For YMgAg (P-62m), the formation energy is to be brought to -0.24 eV/atom within 0.02 eV/atom by choosing the share of Ag replaced by Au. Runs use PBEsol in the unnamed plane-wave code. Runs are possible only at 0, 33.3, 66.7 and 100 %.

At 66.7 %, the first calculation gives -0.34 eV/atom.
The value is below the target. With only one run the direction is unclear, so 33.3 % is tried next, giving -0.24 eV/atom.
That is within the tolerance, so the search ends here.